The task is to determine at which share of N replaced by P the volume per atom of YN (rock salt) comes to 19.21 Å³ within 0.40 Å³. Each run is a PBE calculation in VASP 6.6.1. In this exercise the calculations can be carried out only at the settings 0, 25, 50, 75 and 100 %, so the answer must be chosen from among these values.

A first calculation at 100 % yields 22.74 Å³.

The first run sat at the very edge of the available settings, and its value came out too high. That leaves only one direction in which to move, so the next run uses 75 %. The result is 20.94 Å³.

If the last two results are joined by a straight line, the target falls at about 51 %. We calculate at 50 %, the available setting nearest to it, and get 18.98 Å³.

This is within the tolerance of the target, so the search ends here.